This search looks for the biaxial strain in the (110) plane that gives NiPt3 (Cu3Au type) a volume per atom of 14.361 Å³, to within 0.006 Å³. Each run is a MACE-MPA-0 calculation in MACE 0.3.16. Runs can be made at -3.6, -2.4, -1.2 and 0 % only.

A first calculation at 0 % yields 14.623 Å³. So far the value was too high. The search moved to −1.2 % because stretching a crystal usually gives it more volume. This run gave 14.474 Å³. By a linear estimate, the target lies at about −2.1 %. The run is made at −2.4 %, the nearest possible setting. It yields 14.375 Å³. The last step went the right way but not far enough. The next run is at −3.6 %, further on. It gives 14.343 Å³. The search found no setting within the tolerance. The target of 14.361 Å³ falls between the results for −3.6 % and −2.4 %. No setting lies between these two. The best result is that for −2.4 %, 14.375 Å³. A linear estimate puts the target at about −2.9 %.